This section asks which of 11 crystals that contain germanium reaches a shear modulus of 52.0 GPa, to within 2.0 GPa. Candidates are calculated one by one with PET-OMat-S in UPET. The candidates are listed below together with their volume per atom. Each value is taken from earlier calculations.

```
candidate    structure  volume per atom (Å³)
Ge2SnPb2C        I-4m2                 27.35
FeMoGe           P-62m                 13.68
ZnAgAuGeTe4         P2                 31.21
Pd8Si5Ge3           Cm                 15.67
Si3Ge5Sn2          R3m                 24.98
Co4SiGe3            Pm                 12.90
Pt2Ir2SiGe        P3m1                 15.72
Ge2Sn3Pb          P3m1                 33.61
TiNiSiGe            Pm                 14.44
Ru4Si3Ge            R3                 13.61
CaGe2           I4/mmm                 22.57
```

For crystals that contain germanium, earlier results link volume per atom and shear modulus. Those with a larger volume per atom mostly have a lower shear modulus. This relation guides the choice.

The first candidate is Co4SiGe3. Its shear modulus comes out as 58.0 GPa. The result is above the target. The next candidate, TiNiSiGe, has a larger volume per atom of 14.44 Å³ and gives 51.9 GPa. The result meets the target of 52.0 GPa within the tolerance. This crystal is the one sought, and the search ends after two runs.